We want to find the biaxial strain in the (001) plane at which the density of SrH2 (Pnma) reaches 3.324 g/cm³, within 0.008 g/cm³. To answer this, we run SevenNet-0 calculations in SevenNet. The settings open to us are limited to -3.6, -2.4, -1.2 and 0 %, so only these can be considered.

We start with -1.2 % and obtain 3.373 g/cm³. The result is too high. Physics helps with the next choice here: stretching a crystal usually lowers its density. Following this, we move to 0 %, which gives 3.320 g/cm³. With this, the target of 3.324 g/cm³ is met within the tolerance, and we stop. To hit 3.324 g/cm³ exactly, interpolation between the runs suggests a setting of about -0.09 %.